Matching a wanted effective hole mass within a set of crystals that contain antimony

Here we have 12 crystals that contain antimony. We want one whose effective hole mass is 0.254 mₑ, give or take 0.009 mₑ. The runs use rSCAN in VASP, one candidate at a time. Before these calculations, all structures had been relaxed with r2SCAN.

We already have the band gap for all candidates from earlier calculations. They are listed below.

| candidate | band gap (eV) |
|---|---|
| Al6SbAsP4 (C222) | 1.48 |
| Al4SbAs3 (Amm2) | 1.14 |
| Ca4Sb2O (I4/mmm) | 1.23 |
| Ca4BiSbO (Cmcm) | 1.16 |
| Rb2AgSbCl6 (Fm-3m) | 1.58 |
| Rb2NaSbCl6 (Fm-3m) | 3.40 |
| Al3Ga3Sb5As (P3m1) | 0.36 |
| Ca8Bi3SbO2 (Amm2) | 1.15 |
| Rb2CuSbCl6 (Fm-3m) | 0.86 |
| B3SbAsP (Imm2) | 0.67 |
| Al3SbAsP (Imm2) | 1.39 |
| Ga6SbAsP4 (C222) | 1.13 |

Earlier results for crystals that contain antimony show a pattern. Those with a larger band gap mostly have a larger effective hole mass. We use this to choose the next candidate. First we calculate Al6SbAsP4. Its effective hole mass is 0.316 mₑ. The result is too high. A crystal with a smaller band gap should help. We choose Al3SbAsP, at 1.39 eV, and get 0.268 mₑ. Too high. We need a smaller band gap, so we take Ca4Sb2O (1.23 eV). It gives 0.291 mₑ. The rule of thumb did not work for Ca4Sb2O. Its result lies further from the target. The band gap is only part of the story. We go on. Being too high, this calls for a candidate with a band gap that is smaller. Ca4BiSbO, at 1.16 eV, gives 0.255 mₑ. With this crystal the search is complete.